The question addressed here is at which pressure the minimum direct gap of YAgSeO (R3m) reaches 1.78 eV, within 0.05 eV. It is answered by r2SCAN calculations in VASP. All values refer to crystal structures that had been relaxed with PBEsol in an earlier step. Calculations can be carried out only at 0, 4, 8, 12 and 16 GPa.

Starting at 0 GPa, the calculation returns 0.84 eV. The search began at an extreme of the available settings. The value obtained there was too low, which leaves only settings on one side. Of these, 4 GPa is taken next and gives 1.13 eV. A linear estimate from the last two runs gives about 13.0 GPa. Since 12 GPa is the nearest available setting, it is used next, yielding 1.58 eV. A straight line through the last two runs reaches the target at about 15.6 GPa. The nearest available setting, 16 GPa, gives 1.78 eV. Since this is within the tolerance, the search terminates here, having required four runs.